Target: an ionisation energy of 5.011 eV, within 0.090 eV, from a pool of 16 films with (001) faces. Each run covers one candidate, using PBEsol in Quantum ESPRESSO.

For each candidate, the band gap from earlier calculations is as follows.

| candidate | crystal structure | film | band gap (eV) |
|---|---|---|---|
| KCl(001) | rock salt | 18.7 Å | 5.042 |
| CdS2(001) | Pa-3 | 9.4 Å | 0.995 |
| ZnSi2SnO6(001) | C2/c | 10.2 Å | 2.814 |
| Ta2O5(001) | C2/c | 13.4 Å | 2.731 |
| ZrO2(001) | P4_2/mnm | 9.7 Å | 3.844 |
| NaBr(001) | rock salt | 11.8 Å | 4.202 |
| NaCl(001) | rock salt | 11.2 Å | 5.014 |
| MgS(001) | rock salt | 7.8 Å | 2.742 |
| LiAlO2(001) | P4_12_12 | 14.1 Å | 3.892 |
| TiO2(001) | rutile | 4.4 Å | 1.398 |
| Ca3AsN(001) | Pnma | 13.3 Å | 0.522 |
| SiGe(001) | Pmma | 22.2 Å, H-capped | 0.591 |
| CdAs(001) | Pbca | 8.0 Å | 0.750 |
| Zr3Hf2O10(001) | – | 8 Å, Hf at the surface | 3.209 |
| Na3PTeS3(001) | – | 14 Å, Te at the surface | 1.629 |
| AlInSi2O7(001) | – | 9 Å, In at the surface | 2.148 |

Earlier results for films with (001) faces show that those with a larger band gap mostly have a higher ionisation energy. This guides the choice of candidates.

Starting from ZrO2(001), the calculated ionisation energy is 6.055 eV. The value lies above the target. Next is Ta2O5(001), whose band gap of 2.731 eV is smaller, and it gives 8.443 eV. This run on Ta2O5(001) went the wrong way, showing that band gap is not the only factor. We continue the search. With the result too high, we turn to Ca3AsN(001), which has a smaller band gap (0.522 eV). Result: 2.044 eV. A straight line through the last two results puts the target at a band gap of about 1.546 eV. Of the candidates left, Na3PTeS3(001) comes nearest with 1.629 eV, and it gives 5.635 eV. A linear estimate based on the last two results gives a band gap of about 1.437 eV. Of the remaining crystals, TiO2(001) is closest at 1.398 eV, and its result is 5.395 eV. Above target, so we choose a smaller band gap. CdS2(001) (0.995 eV) gives 4.954 eV. Here the search ends, since this is the crystal that was looked for.